## Which share of Ga replaced by Sc brings ZnGa2O4 (spinel) to the wanted transverse speed of sound

You wanted to know at which share of Ga replaced by Sc ZnGa2O4 (spinel) has a transverse speed of sound of 4.072 km/s, to within 0.030 km/s. I ran MACE-MPA-0+D3(BJ) in MACE 0.3.16 at several settings to find out. The setup allows runs at 25, 50, 75 and 100 %, but not at any other setting.

Starting at 25 %, the calculation gave 3.557 km/s. After the first result came back too low at an end of the range, the search could only go one way. 50 % was next in line and returned 3.724 km/s. Still short of the target after a step the right way, I tried 75 %, which gave 3.905 km/s. The last two runs, joined by a straight line, point to roughly 98 %. I used 100 %, the closest available, and it gave 4.074 km/s. With that, the target of 4.072 km/s is met within the tolerance, and the search is done.